Task: pick out, from 11 crystals that contain lead, one with a minimum direct gap of 1.8 eV (within 0.1 eV). The minimum direct gap comes from r2SCAN runs in GPAW, one crystal per run. Structural relaxation was done first, with PBEsol, not with the method used for the values here. The mean atomic mass of each candidate is known in advance. Here it is.

| candidate | mean atomic mass (u) |
|---|---|
| Pb2TeSe (R-3m) | 155 |
| HfTiPb2O6 (Imm2) | 74 |
| CdGePbS4 (I-4) | 74 |
| BaZr2PbO6 (Pmm2) | 62 |
| CdPbS2 (Pmn2_1) | 96 |
| SnPbO3 (P4mm) | 75 |
| Ca2TiPbO6 (I4/m) | 43 |
| BaSn2PbS4 (C2/m) | 89 |
| PbS (rock salt) | 120 |
| SiPbC2 (P6_3mc) | 65 |
| ZrTiPb2O6 (Pmm2) | 65 |

For crystals that contain lead, earlier results link mean atomic mass and minimum direct gap. Where the mean atomic mass is higher, the minimum direct gap is mostly smaller. That steers the search. Start with BaZr2PbO6. The calculated minimum direct gap is 4.1 eV. Too high. The next candidate should have a higher mean atomic mass. We take PbS (120 u), which gives 0.5 eV. The last two results, joined by a straight line, point to a mean atomic mass of roughly 99 u. Next: CdPbS2 (96 u), result 1.8 eV. The search ends here. This crystal is the one.